# Which of the crystals of three elements has the wanted formation energy

Using PBEsol in CP2K 2026.2, we calculate the formation energy of 8 crystals of three elements one at a time until one lies within 0.05 eV/atom of -0.47 eV/atom.

The table below lists the mean nearest-neighbour distance of each candidate from earlier calculations.

| candidate | structure | mean nearest-neighbour distance (Å) |
|---|---|---|
| AlWO4 | Cmmm | 1.9036 |
| AgWO3 | cubic perovskite | 2.1018 |
| AlIn3O6 | R3 | 2.0072 |
| Cd4HgTe5 | R3m | 2.8309 |
| Zr2TiN3 | P2_1/m | 2.1884 |
| HfTiSi4 | Amm2 | 2.5272 |
| ZrTi3Si4 | P2_1/m | 2.5023 |
| CsLiSe | P4/nmm | 2.9829 |

Among crystals of three elements, a larger mean nearest-neighbour distance has mostly gone with a higher formation energy in earlier results. The search uses this to choose candidates.

Starting with AgWO3, we get -1.54 eV/atom.

We need a higher value and therefore a larger mean nearest-neighbour distance. The next candidate, Cd4HgTe5 (2.8309 Å), yields -0.46 eV/atom.

This is the crystal the search was looking for.